We sought the biaxial strain in the (001) plane at which the mean nearest-neighbour distance of HfO2 (P2_1/c) reaches 2.113 Å, within 0.003 Å, using PBE calculations in Quantum ESPRESSO 7.5. Within this study, runs can be made at -2, -1, 0, +1 and +2 % and at no other setting.

We started at 0 %, which gives 2.089 Å. At this stage the result was too low. It is known that stretching a crystal usually moves its atoms apart, so +2 % was chosen next, giving 2.120 Å.

The target lies between the results at 0 % and +2 %, so +1 % was tried next. It gives 2.104 Å. Between the adjacent settings +1 % and +2 % the result passes through the target of 2.113 Å, yet neither falls within the tolerance. +2 % gives the nearest value, 2.120 Å. Interpolating linearly, the target would be met at about +1.6 %.